For Ti2CN (R-3m), we look for the strain along [1-100] under uniaxial stress that brings the volume per atom to 10.06 Å³, within 0.01 Å³. Each run uses PBE in VASP. We can only run calculations at 0, +1.5, +3 and +4.5 %, so those are the settings we have to work with.

Running first at 0 %, we get 9.88 Å³. Right now we are too low. Here the physics helps: stretching a crystal usually gives it more volume. That points us to +3 %, which gives 10.06 Å³. We now hit 10.06 Å³ within the tolerance, which finishes the search after two runs.